Finding the strain along [001] under uniaxial stress that gives AgCl (rock salt) a chosen volume per atom

For AgCl (rock salt) we are looking for the strain along [001] under uniaxial stress that gives a volume per atom of 21.174 Å³, with a tolerance of 0.020 Å³. The calculations use r2SCAN+D4 in the unnamed code. The list of possible settings is short: -1.5, 0, +1.5 and +3 %. Nothing outside that list can be run.

We begin at 0 %, which gives 20.957 Å³. The result is too low. It helps to recall that stretching a crystal usually gives it more volume. Following that, we try +3 %, which gives 21.183 Å³. This is close enough to 21.174 Å³, and we can stop after two runs. Between the runs, we can interpolate: exactly 21.174 Å³ would come at about +2.88 %.